For SiGeSn2O8 (C2), we search for the strain along [100] under uniaxial stress that yields a band gap of 2.65 eV within 0.01 eV, running PBEsol calculations in VASP. We restrict the runs to -3, -1.5, 0, +1.5 and +3 %, and no intermediate settings are computed.

The search starts at -1.5 %, where the result is 2.61 eV. The first value is too low, but the way up is not yet clear. A run at 0 % gives 2.63 eV. Drawing a straight line through the two latest results puts the target near +1.5 %. At +1.5 %, the closest setting on offer, the result is 2.65 eV. This meets the target of 2.65 eV within the tolerance, so no further runs are needed.